Question: which of 10 crystals that contain arsenic has an effective electron mass of 0.05 mₑ, within 0.01 mₑ? The effective electron mass is calculated for one candidate at a time with PBE in ABINIT. Known minimum direct gap per candidate, taken from previous calculations:

| candidate | minimum direct gap (eV) |
|---|---|
| Ga2AsP (Cm) | 0.8 |
| Al5AsP4 (R3m) | 2.3 |
| Ga4AsP3 (Cm) | 1.1 |
| AlGa5As6 (C222) | 0.3 |
| AlGa7As5P3 (Cm) | 0.7 |
| Al5GaAs6 (P3m1) | 1.2 |
| Al2AsP (R3m) | 2.1 |
| NaAsF6 (Fm-3m) | 5.1 |
| Al3BAs2P2 (Pmm2) | 0.7 |
| NaAsSeS (R3m) | 1.6 |

Earlier results for crystals that contain arsenic show that a larger minimum direct gap mostly goes with a larger effective electron mass. This guides the choice of the next candidate.

The first candidate, Ga4AsP3, gives 0.08 mₑ. Since the value is above the target, Ga2AsP follows, with its smaller minimum direct gap of 0.8 eV. It gives 0.05 mₑ. This crystal meets the target within tolerance, found after two runs. End of search.